### Biaxial strain in the (100) plane and the volume per atom of RbAlPBr (Cc)

The goal is the biaxial strain in the (100) plane at which RbAlPBr (Cc) has a volume per atom of 31.245 Å³, to within 0.020 Å³. Runs use PBE+D3(BJ) in VASP. Settings available for runs: 0, +0.5, +1 and +1.5 %. Intermediate values are not covered.

At 0 %, the calculation gives 30.952 Å³.

The current result is too low, and stretching a crystal usually gives it more volume. The search therefore moves to +1 % and obtains 31.253 Å³.

The result lies within the tolerance, and the search ends after two runs.

Exactly 31.245 Å³ would need about +0.973 %, interpolated from the runs.